Screening crystals of the CsCl type by density

Calculations with PBE in the unnamed plane-wave code search 12 crystals of the CsCl type for a density of 17.03 g/cm³, within 0.50 g/cm³, one candidate at a time.

The known mean atomic mass of the candidates is collected in the following table.

```
candidate  mean atomic mass (u)
RePb                     196.70
WBi                      196.41
CdI                      119.66
CuI                       95.22
CsH                       66.96
MoS                       64.00
CuGe                      68.09
SrCr                      69.81
ZrB                       51.02
CaB                       25.44
TiAs                      61.39
EuOs                     171.09
```

Among crystals of the CsCl type, a higher mean atomic mass mostly goes with a higher density, as earlier results show. The search uses this to pick candidates. The search starts with CuI, whose density comes out at 6.51 g/cm³. The result falls short of the target. We turn to a crystal with a higher mean atomic mass, RePb with 196.70 u, and obtain 17.03 g/cm³. This meets the target of 17.03 g/cm³, so this crystal is the one sought.